We searched 13 films that contain nitrogen for a minimum direct gap of 0.80 eV within 0.09 eV, calculating one candidate at a time with PBE in Quantum ESPRESSO. Each candidate's mean nearest-neighbour distance, from earlier calculations:

```
candidate,crystal structure,film,mean nearest-neighbour distance (Å)
Si15Sb2N18(0001),–,"7 Å, Sb at the surface",1.80
ZnCdBrN(11-20),R3m,5.2 Å,2.11
YSc2InN4(100),I-4m2,11.7 Å,2.24
CaCN2(11-20),R-3m,9.3 Å,1.53
Sc2InN3(001),Immm,9.7 Å,2.15
Al2PN(100),P-4m2,16.0 Å,2.06
ScAlGaN3(11-20),P3m1,9.2 Å,1.93
AlN(11-20),wurtzite,9.4 Å,1.85
GaN(110),zinc blende,9.6 Å,1.93
Sc3Al2N5(010),Immm,4.4 Å,2.09
Al5In2N7(11-20),–,"11 Å, In at the surface",1.93
YScInN3(11-20),P3m1,5.0 Å,2.14
ScN(110),rock salt,12.8 Å,2.15
```

Earlier results for films that contain nitrogen show that those with a larger mean nearest-neighbour distance mostly have a smaller minimum direct gap, which guides the choice. For ZnCdBrN(11-20), the first candidate, the result is 1.00 eV. Since the value is too high, we pick Sc2InN3(001) with its larger mean nearest-neighbour distance (2.15 Å) and obtain 0.78 eV. That matches 0.80 eV within tolerance, and this crystal is the one looked for, found after two runs.